## Finding the biaxial strain in the (0001) plane that gives Tl2SnAs2S6 (P-3) a chosen in-plane stress

This search uses PBE in VASP 6.6.1 to find the biaxial strain in the (0001) plane at which Tl2SnAs2S6 (P-3) reaches an in-plane stress of -0.950 GPa within 0.200 GPa. The available settings are -2.4, -1.2, +1.2 and +2.4 %. Any answer therefore has to be one of these values.

The first run, at +2.4 %, gives 2.026 GPa. The result so far is too high. Since more stretching needs more tensile stress, the next setting should lie on the side that corrects this, so we ran +1.2 %, which gave 1.053 GPa. Drawing a straight line through the last two results, we expect the target near -1.3 %. We take the closest setting we can, -1.2 %, and get -1.064 GPa. This meets the target within the tolerance, and the search stops here. All together, three runs were made.